The question here is at which shear strain ε_xz the energy above the undeformed crystal of SiC (wurtzite) reaches 0.8 meV/atom, within 0.3 meV/atom, and we answer it with PBE calculations in the unnamed code. The settings open to us are +0.33, +0.67, +1, +1.33, +1.67 and +2 %, and no runs are possible in between.

A first run at +2 % comes out at 7.9 meV/atom.

Our current value is too high. Physics points the way here: the energy rises as the crystal is deformed further. Following that, we moved to +1 % and obtained 2.0 meV/atom.

The value changed the right way but fell short, so we push on to +0.67 %, which yields 0.9 meV/atom.

With that, the result sits within the tolerance of the target, and the search closes after three runs.